Calculations with SevenNet-l3i5 (SevenNet 0.13.0) were run on one candidate after the other to find which of 9 crystals of space group Imm2 has a mean nearest-neighbour distance of 2.827 Å, with a tolerance of 0.030 Å.

Each candidate's mean atomic mass, known before the search, is shown below.

| candidate | mean atomic mass (u) |
|---|---|
| Ba2Si3Ge | 71.9 |
| SrCaTa2O6 | 58.6 |
| HfTa2W2C5 | 96.8 |
| KLaZr2O6 | 45.6 |
| Mg2Hg3Te5 | 128.8 |
| HfWGeSnO8 | 56.8 |
| FeCoTe2 | 92.5 |
| Zr3HfNbN5 | 61.5 |
| MgCd2Te3 | 105.3 |

For crystals of space group Imm2, earlier results indicate that the mean nearest-neighbour distance is mostly larger where the mean atomic mass is higher. This relation was used to choose candidates.

1. The search opens with Ba2Si3Ge, whose mean nearest-neighbour distance comes out at 2.720 Å.
2. Since the value falls short, a candidate with a higher mean atomic mass comes next. That is HfTa2W2C5 (96.8 u), which gives 2.202 Å.
3. This step, to HfTa2W2C5, took the result away from the target despite the rule of thumb, and the mean atomic mass is therefore not all that matters. Since the value is below the target, the next choice is Mg2Hg3Te5, whose mean atomic mass is higher at 128.8 u. The result is 2.842 Å.

This crystal is therefore the one sought, and the search ends here.